The task: find the strain along [001] under uniaxial stress at which Si4Ge5Sn (Cm) has a mean nearest-neighbour distance of 2.4051 Å, within 0.0010 Å. We use PBEsol in VASP 6.6.1 for each run. Keep the available settings in mind. They are -3, -2, -1 and 0 %, and nothing in between.

We start at 0 %. The result is 2.4147 Å. The last value was too high. Since stretching a crystal usually moves its atoms apart, the right move is toward -2 %. The result there is 2.3958 Å.

From the last two runs, a linear estimate puts the target at about -1.0 %. We take -1 %, the closest available. It gives 2.4056 Å. This is close enough to the target of 2.4051 Å, and we stop after three runs.

All the runs above are gathered in the next table. The order is the order in which they were run.

```
strain (%)  mean nearest-neighbour distance (Å)
0                                        2.4147
-2                                       2.3958
-1                                       2.4056
```